This search looks among 10 crystals of three elements for one whose refractive index at 589 nm with excitons equals 2.3, within 0.1. Candidates are calculated one after the other with G0W0+BSE in VASP 6.6.1. Before these calculations, the structures had been relaxed with a different method, r2SCAN. For all candidates, the mean atomic mass is available before the search begins. The values are as follows.

\begin{tabular}{lrr}
\hline
candidate & structure & mean atomic mass (u) \\
\hline
TiZnO3 & R-3 & 32.2 \\
Be3CdSe4 & P-43m & 56.9 \\
MgAl2O4 & spinel & 20.3 \\
BaZrO3 & cubic perovskite & 55.3 \\
Li2ZrF6 & P-31m & 24.3 \\
LiAlO2 & I4\_1/amd & 16.5 \\
Ca2MgO3 & P-3m1 & 25.4 \\
MgTa2O6 & C2/m & 53.6 \\
GaAl3N4 & P6\_3mc & 25.8 \\
ZrSnS4 & I-4 & 56.4 \\
\hline
\end{tabular}

Previous results for crystals of three elements point to a common trend, in which candidates with a higher mean atomic mass mostly have a higher refractive index at 589 nm with excitons. This trend is used to pick the next candidate.

For the first candidate, MgTa2O6, the calculation gives 2.0. The last result falls short of the target, so ZrSnS4 is calculated next, with a higher mean atomic mass of 56.4 u. It gives 2.5. From the last two points, a straight line predicts a mean atomic mass of roughly 55.3 u. The nearest remaining crystal is BaZrO3, with 55.3 u. It yields 2.2. This crystal is the one that was looked for, so the search ends here.